The search looks for the pressure that brings the lattice parameter a of CdTe (wurtzite) to 4.5866 Å within 0.0090 Å, using PBEsol calculations in VASP. Each run must use one of the following settings: 0, 1.5, 3, 4.5 and 6 GPa.

Run 1 at 4.5 GPa: 4.4462 Å.
With the value too low, the search moves toward 3 GPa because pressure usually shortens the lattice parameters. That run gives 4.4867 Å.
The linear estimate from the last two runs is about -0.7 GPa. The next run uses the nearest available setting, 0 GPa, and gives 4.5848 Å.
The result lies within the tolerance of the target, and the search stops after three runs.